Density across crystals that contain silicon

I used LDA in the unnamed code to find which of 12 crystals that contain silicon reaches a density of 9.875 g/cm³. The tolerance was 0.200 g/cm³, and each run covered one candidate.

This table lists the known mean atomic mass of every candidate.

| candidate | mean atomic mass (u) |
|---|---|
| NiPtSi2 (Pmn2_1) | 77.49 |
| CaCoNiSi2 (I-4m2) | 42.77 |
| SiGe (NiAs type) | 50.36 |
| SiGeO4 (Cmmm) | 27.45 |
| CoNi3Si8 (P4/mmm) | 38.31 |
| NbAlSiGeO8 (I-4m2) | 29.05 |
| Co4PtRuSi6 (I-42m) | 58.37 |
| MoSi2 (P6_222) | 50.71 |
| CrWSi2Ge2 (Amm2) | 72.88 |
| Co2PdIrSi8 (P2/m) | 53.43 |
| Si4Ge3C (Cm) | 42.78 |
| HfSi2GeSn2N8 (Pm) | 46.91 |

The choice was guided by earlier results for crystals that contain silicon. In those, a higher mean atomic mass mostly came with a higher density.

NbAlSiGeO8 came first. Its density is 4.872 g/cm³.

The result is below the target. I moved to a crystal with a higher mean atomic mass, NiPtSi2 with 77.49 u. It comes out at 9.769 g/cm³.

That matches the target of 9.875 g/cm³. The search ends with this crystal, after two runs.